Which of these 12 crystals of space group C2/m has a density of 5.20 g/cm³, to within 0.30 g/cm³? We work through them one at a time with r2SCAN in VASP. The table below lists the mean atomic mass of each candidate, which is already known.

| candidate | mean atomic mass (u) |
|---|---|
| W6C5 | 105.7 |
| AlGa2Au3O6 | 71.1 |
| LaY5Ta2O14 | 53.2 |
| Cd6Te3Se2S | 103.9 |
| Nb3Mo4 | 94.6 |
| Nb4W2C3 | 86.1 |
| Ca2LuRuO6 | 45.2 |
| CoNiAu2Sn4 | 123.3 |
| Ge4Sn3Te7 | 110.0 |
| NaLiCO3 | 15.0 |
| KCO2 | 20.8 |
| Ge6Te2SeS3 | 72.2 |

A useful guide for crystals of space group C2/m: in earlier results, a higher mean atomic mass mostly came with a higher density. We choose candidates with this in mind.

We begin with CoNiAu2Sn4 and obtain 10.54 g/cm³. That is too high, so next we take a crystal with a lower mean atomic mass: Ge6Te2SeS3, whose mean atomic mass is 72.2 u. It gives 5.24 g/cm³. This is close enough to the target of 5.20 g/cm³, and the search ends with this crystal after two runs.